Goal: find the pressure that brings the density of TiWO5 (I4mm) to 5.028 g/cm³ within 0.040 g/cm³, using PBE calculations in GPAW. Runs are available only at 0, 5, 10 and 20 GPa.

My first setting was 0 GPa, which gives 4.176 g/cm³. The value so far is too low. Since pressure raises the density, I moved to 10 GPa, which gave 4.510 g/cm³.

A linear estimate from the last two points puts the target near 25.5 GPa. I ran the closest setting, 20 GPa, and got 5.053 g/cm³. This is close enough to the target of 5.028 g/cm³, and the search ends after three runs.